### Screening crystals that contain arsenic by density

Among 9 crystals that contain arsenic, we want one whose density is 3.845 g/cm³, within 0.100 g/cm³. The density is calculated for each candidate in turn, with SCAN in VASP 6.6.1. The mean atomic mass of each candidate is already known and is listed below.

| candidate | structure | mean atomic mass (u) |
|---|---|---|
| Al4SbAs3 | Amm2 | 56.8 |
| SbAs | R3m | 98.3 |
| In2AsP | Cm | 83.9 |
| SiSnAs2 | I-42d | 74.2 |
| Zn2PbAsP | P4mm | 88.8 |
| AlGaInAs3 | P3m1 | 72.7 |
| Ga4As3N | P-43m | 64.7 |
| YAs | rock salt | 81.9 |
| Al6Sb3As2P | Cm | 59.0 |

Among crystals that contain arsenic, those with a higher mean atomic mass mostly have a higher density as well, judging by earlier results. That shapes which candidate we try. For the first candidate, Ga4As3N, the density is 5.532 g/cm³. Since the value is too high, we try Al4SbAs3, which has a lower mean atomic mass of 56.8 u. Result: 3.870 g/cm³. That matches the target of 3.845 g/cm³, and the search ends with this crystal.